The aim was to identify the pressure at which Ga3AlN4 (Pm) has a mean nearest-neighbour distance of 1.8703 Å, within 0.0030 Å. To this end, MACE-MPA-0 calculations were carried out with MACE. Only the settings 0, 5, 10, 15 and 20 GPa could be sampled in the calculations.

A first run at 0 GPa gave 1.9330 Å. The value obtained so far was too high. Since pressure usually brings the atoms closer together, the search moved to 5 GPa, which gave 1.9146 Å. The target is reached at about 17.0 GPa according to a straight line through the last two results. At 15 GPa, the closest available setting, 1.8844 Å was found. A straight line through the last two runs reaches the target at about 19.7 GPa. The nearest available setting, 20 GPa, gave 1.8713 Å. The target is thus reached at 20 GPa, with 1.8713 Å, after four runs in total.